Among 13 crystals of two elements, I looked for one with a transverse speed of sound of 1.81 km/s to within 0.10 km/s, running PET-OMAD-S in UPET on one candidate after the other. Earlier calculations give the mean nearest-neighbour distance for every candidate, listed below.

| candidate | mean nearest-neighbour distance (Å) |
|---|---|
| Zn4C3 (R-3m) | 2.018 |
| K3Bi (P6_3/mmc) | 3.566 |
| Si5Sn3 (C2/c) | 2.440 |
| HfSi (Cmcm) | 2.554 |
| Si3Ge (P-4m2) | 2.366 |
| MgPt (WC type) | 2.698 |
| CrW3 (Fm-3m) | 2.673 |
| ScPt2 (cubic Laves) | 2.775 |
| GaP (R-3m) | 2.285 |
| Si5C (P3m1) | 2.122 |
| YRh2 (cubic Laves) | 2.781 |
| W3Si (Pm-3n) | 2.523 |
| WB (I4_1/amd) | 2.098 |

For crystals of two elements, earlier results link a larger mean nearest-neighbour distance to a lower transverse speed of sound in most cases. This is used to pick the next candidate.

1. The search begins with Si5C, which gives 4.77 km/s.
2. That is too high, so the next pick has a larger mean nearest-neighbour distance: YRh2, with 2.781 Å. It gives 2.68 km/s.
3. The result is above the target, so I moved to a crystal with a larger mean nearest-neighbour distance, namely K3Bi at 3.566 Å. It gives 1.42 km/s.

After three runs, the search ends without a match. Going by the results so far and the rule that guided the search, the crystal we want should have a mean nearest-neighbour distance between 2.781 Å and 3.566 Å, but none of the untried candidates falls in that window. The closest result was that of K3Bi, at 1.42 km/s.